## Search for a target band gap among crystals of space group R3

Calculations with PBE in CP2K, carried out for one candidate at a time, are used to find which of 10 crystals of space group R3 has a band gap of 2.533 eV within 0.100 eV. A relaxation with PBEsol preceded these calculations and supplied the crystal structures.

The table below lists the candidates together with their known mean atomic mass.

| candidate | mean atomic mass (u) |
|---|---|
| Al3Pd3PtGe | 83.49 |
| NaLiZrMoO6 | 31.31 |
| Al4Ni3Pt | 59.89 |
| Ga3FeO6 | 36.10 |
| Fe2SnPbO6 | 53.36 |
| ZrFe2PbO6 | 50.61 |
| Li2WGeSe6 | 74.42 |
| Sc2FeBiO6 | 45.07 |
| ScGaIn2O6 | 44.03 |
| AlGa2InO6 | 37.72 |

Earlier results for crystals of space group R3 show that those with a higher mean atomic mass mostly have a smaller band gap. This trend guides the choice of candidates.

1. Calculated first, Al4Ni3Pt has a band gap of 0.000 eV.
2. The value lies below the target. The search therefore moves to NaLiZrMoO6, with a lower mean atomic mass of 31.31 u, and obtains 2.449 eV.

This crystal thus meets the target of 2.533 eV within the tolerance and ends the search after two runs.